# Dependence of the lattice parameter a of CaTe (NiAs type) on share of Ca replaced by Zn

Calculations with the unnamed plane-wave code at the HSE12 level are used to find the share of Ca replaced by Zn at which CaTe (NiAs type) has a lattice parameter a of 4.2929 Å ± 0.0200 Å. The permitted settings are 0, 33.3, 50, 83.3 and 100 %. No other values can be requested.

A first calculation at 83.3 % gives 4.1396 Å. Below target, direction unknown. Next run at 100 %: 4.0856 Å. Fitting a straight line to the last two results puts the target near 36 %. The run at 33.3 %, the closest available setting, gives 4.3518 Å. The last two runs, joined by a straight line, give an estimate of 48 %. At 50 %, the nearest setting available, the result is 4.3031 Å. This value meets the target within the tolerance, and the search is finished after four runs.